### Adjustment of shear strain between [100] and [001] to reach a target mean nearest-neighbour distance in BaHI (P4/nmm)

To establish the shear strain between [100] and [001] that gives BaHI (P4/nmm) a mean nearest-neighbour distance of 2.889 Å, within 0.001 Å, a series of LDA calculations is run in VASP 6.6.1. Calculations are available only at 0, +1.12, +2.25 and +3.38 %.

The first run, at +3.38 %, gives 2.878 Å. A value that is too low at the very edge of the range leaves only one direction open. Accordingly, +2.25 % is tried next, with a result of 2.886 Å.

The result approached the target without reaching it, so the search continues in the same direction. At 0 % the value is 2.901 Å. The target lies between the results at 0 % and +2.25 %, so the next run is made at +1.12 %, between the two. It gives 2.893 Å. The results for +1.12 % and +2.25 %, two neighbouring settings, enclose the target of 2.889 Å, and no setting between them is available. Neither result is within the tolerance. The closer one is +2.25 %, with 2.886 Å, and a straight-line estimate reaches the target at about +1.8 %.